At which shear strain between [010] and [100] does the minimum direct gap of Si3Sn (Pmn2_1) reach 0.413 eV, within 0.004 eV? Calculations with r2SCAN in VASP can answer this. Runs were possible at a fixed set of settings only. These were 0, +1.8, +3.6 and +5.4 %.

The search begins at 0 %, with a result of 0.455 eV.

A value that is too high at an end of the range leaves just one direction to go. So the search moves to +3.6 %. This run gives 0.411 eV.

The target is reached, and the search ends after two runs.

To hit 0.413 eV exactly, the setting would be roughly +3.44 %, judging by interpolation between the runs.